### Looking for the right density among crystals that contain titanium

Out of 9 crystals that contain titanium, which one comes to a density of 3.8 g/cm³, within 0.2 g/cm³? We check the candidates one after another with vdW-DF in SIESTA.

The mean atomic mass of every candidate is already known:

\begin{tabular}{lrr}
\hline
candidate & structure & mean atomic mass (u) \\
\hline
Ti2CoCu3W2 & I4mm & 89.12 \\
TiWO5 & Cc & 44.53 \\
Ti2N2O & Cmc2\_1 & 27.95 \\
Sr2TiRuO6 & I4/m & 42.02 \\
ZrTiO4 & Cmmm & 33.85 \\
PbTiO3 & P4mm & 60.61 \\
Mg2ZrTiO6 & Fm-3m & 28.37 \\
Ti2CN4 & P-3m1 & 23.40 \\
MgTiO3 & P4mm & 24.03 \\
\hline
\end{tabular}

Among crystals that contain titanium, a higher mean atomic mass has mostly gone together with a higher density in earlier results. That helps decide which candidate to try.

The search begins with Ti2N2O, giving 2.7 g/cm³. The result is below the target, so we turn to a crystal with a higher mean atomic mass, namely ZrTiO4 (33.85 u), which gives 4.6 g/cm³. On a straight line through the last two results, the target falls at a mean atomic mass of about 31.37 u. So we try Mg2ZrTiO6, the closest one left at 28.37 u, and get 3.7 g/cm³. This is the crystal we were looking for.